From a set of 13 films that contain cadmium, a crystal with an ionisation energy of 5.5 eV, within 0.1 eV, is to be found. For this, HSE06@PBE calculations in GPAW 26.7.0 are carried out on one candidate after another. Prior to these calculations, the structures had been relaxed with PBE.

Values of the band gap from earlier calculations are available for all candidates and are collected below.

```
candidate         crystal structure                     film  band gap (eV)
Sr2ZnCdP2F2(100)                  –   8 Å, Cd at the surface          1.091
ZnCdHgS3(010)                    Cm                    6.1 Å          2.487
Cd3TeSe2(110)                     –  13 Å, Te at the surface          1.537
MgCdO2(110)                  P4/mmm                    9.2 Å          1.824
Zn3CdHg2Se6(010)                 Cm                   12.7 Å          1.635
CdF2(110)                  fluorite                    9.7 Å          4.775
Mg2ZnCdO4(11-20)               P3m1                    6.7 Å          3.008
Cd2SeS(11-20)                   R3m                    8.6 Å          2.259
Zn2CdTe3(11-20)                P3m1                    8.9 Å          2.291
SrCdGeTe4(100)                    –  13 Å, Te at the surface          1.113
ZnCd3Te2Se2(010)                 Cm                    6.6 Å          2.185
ZnCd2Se3(100)                 I-4m2                    4.3 Å          2.760
CdTe(110)               zinc blende                    9.4 Å          2.011
```

In earlier results for films that contain cadmium, the ionisation energies and band gaps mostly rise together: a larger band gap goes with a higher ionisation energy. The search draws on this. For CdF2(110), the first candidate, the result is 9.1 eV. As the value is too high, a candidate with a smaller band gap is selected, namely MgCdO2(110), with 1.824 eV. Its result is 5.4 eV. With this result inside the tolerance, the search identifies this crystal as the one sought.